Among 15 crystals that contain arsenic, the one with a bulk modulus of 61 GPa, within 1 GPa, was sought. The bulk modulus was calculated for one candidate at a time at the PBEsol level with the unnamed plane-wave code.

Earlier calculations provide the volume per atom for every candidate. These values are given below.

```
candidate      structure  volume per atom (Å³)
Cd2SiGeAs4           I-4                 24.30
GaAs           rock salt                 18.64
Ga4SbAs2P             Cm                 23.38
AlGa5As3P2N           Pm                 19.69
Al5Ga3As4N4           Cm                 16.49
Ba2Ag2BiAs         P-3m1                 29.41
Ga4SbAsP2          I-42m                 22.65
AlGaIn4As4P2          P1                 25.29
Ga3AsP2             Imm2                 20.91
SrCaCd4As4          C2/m                 24.23
CaGaAsO           P6_3mc                 18.59
ZnSiSbAs      I2_12_12_1                 24.09
CaMgZn4As4          P2/m                 19.55
ZnAlGaSiAs4          I-4                 22.02
CdGeAs2            I-42d                 24.97
```

For crystals that contain arsenic, earlier results indicate that the bulk modulus is mostly lower when the volume per atom is larger. This relation was applied in selecting the candidates.

1. The calculation for Ga4SbAs2P, chosen as the first candidate, yielded 65 GPa.
2. A crystal with a larger volume per atom was required, since the result was too high. For Cd2SiGeAs4, with 24.30 Å³, the calculation yielded 64 GPa.
3. The value being above the target, the next candidate was CdGeAs2, which has a larger volume per atom (24.97 Å³). It gave 61 GPa.

This crystal is therefore the one that was sought, and the search was ended.